Which of 10 crystals that contain phosphorus has an elastic constant C11 of 121.4 GPa, within 4.0 GPa? The elastic constant C11 is calculated for one candidate at a time with SevenNet-l3i5 in SevenNet 0.13.0.

For each candidate, earlier calculations provide the formation energy:

```json
[
  {"candidate": "Zn3AsP", "structure": "P-6m2", "formation energy (eV/atom)": -0.16},
  {"candidate": "AlInSbP", "structure": "P-4m2", "formation energy (eV/atom)": -0.23},
  {"candidate": "CaCdGeP2", "structure": "P6_3mc", "formation energy (eV/atom)": -0.43},
  {"candidate": "In3AsP2", "structure": "P3m1", "formation energy (eV/atom)": -0.23},
  {"candidate": "Ga3AsP2", "structure": "P3m1", "formation energy (eV/atom)": -0.39},
  {"candidate": "ZrCuP", "structure": "P-62m", "formation energy (eV/atom)": -0.85},
  {"candidate": "Ru2P", "structure": "P-62m", "formation energy (eV/atom)": -0.42},
  {"candidate": "GaIn3Sb2P2", "structure": "R3m", "formation energy (eV/atom)": -0.11},
  {"candidate": "Al2In4As3P3", "structure": "P3m1", "formation energy (eV/atom)": -0.31},
  {"candidate": "Al3AsP2", "structure": "P3m1", "formation energy (eV/atom)": -0.60}
]
```

Among crystals that contain phosphorus, a higher formation energy has mostly gone with a lower elastic constant C11 in earlier results, and the search uses this as a guide.

1. The first candidate is GaIn3Sb2P2, with an elastic constant C11 of 65.3 GPa.
2. Since the result is too low, the next candidate has a lower formation energy. Al2In4As3P3, with -0.31 eV/atom, gives 102.3 GPa.
3. From a linear estimate through the last two results, the target lies near a formation energy of -0.41 eV/atom. The closest remaining candidate is Ru2P, at -0.42 eV/atom, which gives 307.0 GPa.
4. A straight line through the last two results puts the target at a formation energy of about -0.32 eV/atom. Of the candidates left, Ga3AsP2 comes nearest (-0.39 eV/atom), and it gives 123.2 GPa.

This is the crystal that was looked for, and the search ends here.